Target: a mean nearest-neighbour distance of 2.470 Å for Ge2Sn3C (I-4m2), within 0.001 Å. The biaxial strain in the (001) plane is varied in MACE-MPA-0 runs with MACE. Calculations can be done at 0, +0.75, +1.5 and +2.25 % and at no other settings.

A first run at 0 % yields 2.451 Å. Because stretching a crystal usually moves its atoms apart, a value that is too low points to +0.75 % as the next setting. It gives 2.458 Å. A straight line through the two latest runs hits the target at about +2.04 %. At +2.25 %, the nearest available setting, the result is 2.470 Å. That is close enough to the target of 2.470 Å, and the search stops after three runs.

Below are all runs from this page, in the order they were made.

| strain (%) | mean nearest-neighbour distance (Å) |
|---|---|
| 0 | 2.451 |
| 0.75 | 2.458 |
| 2.25 | 2.470 |